Among 12 crystals that contain tantalum, a crystal with a product of resistivity and mean free path of 6.85 ×10⁻¹⁶ Ω m², within 0.30 ×10⁻¹⁶ Ω m², is sought. Each candidate is calculated in turn with PBE using Quantum ESPRESSO 7.5. The Fermi velocity of each candidate is known from earlier calculations and is listed below.

```
candidate           mean Fermi velocity (×10⁵ m/s)
TiTaCu2 (Heusler)                              2.0
TaNbCN (R3m)                                   7.7
TaIr3 (Cu3Au type)                             6.0
TiTaCN (P4/mmm)                                7.8
TaNbC2 (P4/mmm)                                8.5
Ta2Ag (CdI2 type)                              4.8
TaNi2 (I4/mmm)                                 4.1
TaCo3 (Cu3Au type)                             2.6
HfTaC2 (P4/mmm)                                7.9
TaW3 (P2/m)                                    7.5
TaMoN (P3m1)                                   5.4
TaC (rock salt)                                9.5
```

As a guide, earlier data on crystals that contain tantalum show that the product of resistivity and mean free path is mostly smaller for those whose Fermi velocity is higher. The calculation for TaIr3, chosen first, gives a product of resistivity and mean free path of 13.52 ×10⁻¹⁶ Ω m². This is above the target, so the next candidate has a higher Fermi velocity: TaNbC2, with a Fermi velocity of 8.5 ×10⁵ m/s. It gives 7.27 ×10⁻¹⁶ Ω m². With the result too high, the search turns to a higher Fermi velocity. TaC, with 9.5 ×10⁵ m/s, gives 7.05 ×10⁻¹⁶ Ω m². This lies inside the tolerance, which identifies this crystal as the one sought.